The aim is to find the thickness of a film with (11-20) faces at which LiBC (P6_3/mmc) has a mean nearest-neighbour distance of 1.703 Å to within 0.003 Å. Each run is an r2SCAN calculation in VASP. The accessible settings are limited to 4.1, 5.5, 6.9 and 8.2 Å.

A first calculation at 6.9 Å returns 1.728 Å.

The value is above the target. To see the direction of change, the next run is at 4.1 Å, which gives 1.685 Å.

The target lies between the results at 4.1 Å and 6.9 Å, so the next run is at 5.5 Å, between them. It gives 1.701 Å.

With the result this close to 1.703 Å, within the tolerance, no further runs are needed. The search took three runs.